The aim of this search is to find the pressure at which the lattice parameter a of Nb (bcc) reaches 3.256 Å, within 0.003 Å. The question is answered with PBE calculations in VASP 6.6.1. The calculations are possible at the settings 0, 3, 6 and 12 GPa and at no others.

Starting at 0 GPa, the calculation returns 3.324 Å. Pressure usually shortens the lattice parameters, as is known from physics. With the current value too high, this fixes the side on which the next setting lies, and 6 GPa was therefore run. Its result was 3.288 Å.

By a linear estimate from the two most recent runs, the target lies at about 11.3 GPa. The calculation at the nearest available setting, 12 GPa, gives 3.257 Å. With this result the target of 3.256 Å is met within the tolerance, and the search ends.